Our target is a density of states near the Fermi level of 0.360 states/eV per atom for ZrHfTaS6 (single layer), within 0.007 states/eV per atom. We vary the biaxial strain in its plane and calculate each setting with AM05 in SIESTA. We restrict the search to -1.2, 0, +1.2 and +2.4 %, since the setup allows runs at these settings only.

The first result is 0.375 states/eV per atom, at +2.4 %. At the outermost setting the first run gives a value that is too high. The remaining candidates all lie on one side, and the next run, with 0 %, gives 0.313 states/eV per atom. Since the target falls between the values at 0 % and +2.4 %, the next run is at +1.2 %. It yields 0.341 states/eV per atom. The target of 0.360 states/eV per atom lies between the results for +1.2 % and +2.4 %, two neighbouring settings, but neither result falls within the tolerance. The closest is +2.4 %, with 0.375 states/eV per atom. A straight line between the two results reaches the target at about +1.9 %.